Which of 13 crystals of space group P-3m1 that contain nitrogen has an isotopically pure lattice thermal conductivity at 300 K of 13.1 W/(m K), within 0.5 W/(m K)? The isotopically pure lattice thermal conductivity at 300 K is calculated for one candidate at a time with PBEsol in VASP 6.6.1. Earlier calculations give the Debye temperature of each candidate, as listed below.

\begin{tabular}{lr}
\hline
candidate & elastic Debye temperature (K) \\
\hline
AlIn2N3 & 588.5 \\
Li2ZrN2 & 790.9 \\
Sc2Ga3InN6 & 607.3 \\
Sc2AlN3 & 916.3 \\
Sc2Al3InN6 & 833.2 \\
SrZn2N2 & 509.6 \\
CaMg2N2 & 714.5 \\
Al2GaN3 & 966.4 \\
Li2HfN2 & 629.0 \\
Lu2InN3 & 449.3 \\
Sc2GaN3 & 709.9 \\
AlGa2N3 & 814.7 \\
Sc2InN3 & 671.8 \\
\hline
\end{tabular}

The choice is guided by earlier results for crystals of space group P-3m1 that contain nitrogen. In these, the crystals with a higher Debye temperature mostly also have a higher isotopically pure lattice thermal conductivity at 300 K. The first candidate is AlGa2N3. Its isotopically pure lattice thermal conductivity at 300 K comes out as 11.8 W/(m K). To raise the result, we choose a higher Debye temperature. The candidate Sc2Al3InN6 (833.2 K) gives 12.8 W/(m K). The value is within the tolerance. This crystal is therefore the one sought, and the search ends after two runs.